The aim is to find the pressure at which the volume per atom of TaNb3O8 (C222) equals 11.47 Å³, within a tolerance of 0.04 Å³. The calculations use PBEsol in VASP. The set of settings at which calculations were possible is limited to 0, 4, 8 and 16 GPa.

At 0 GPa, the initial run yields 11.72 Å³.
The search has so far produced a value that is too high. As pressure lowers the volume per atom, the next run is made at 4 GPa, which returns 11.46 Å³.
This value meets the target of 11.47 Å³ within the tolerance, so no further runs are required.